The pressure at which the lattice parameter a of Si3N4 (P6_3/m) equals 7.5662 Å within 0.0080 Å is sought. Calculations are carried out with PBEsol in VASP 6.6.1. Runs are possible at the following settings only: 0, 4, 8 and 16 GPa.

The first run is made at 0 GPa and gives 7.6270 Å. Because pressure usually shortens the lattice parameters and the current value is too high, 8 GPa is chosen for the next run. It yields 7.5452 Å.

Between 0 GPa and 8 GPa, where the target is known to lie, a run at 4 GPa is made and gives 7.5849 Å. A setting within the tolerance is not found. The results for the adjacent settings 4 GPa and 8 GPa lie on either side of the target of 7.5662 Å, each outside the tolerance. Of the two, 4 GPa is closer, at 7.5849 Å. The target is estimated to be reached at about 5.9 GPa by a straight line between them.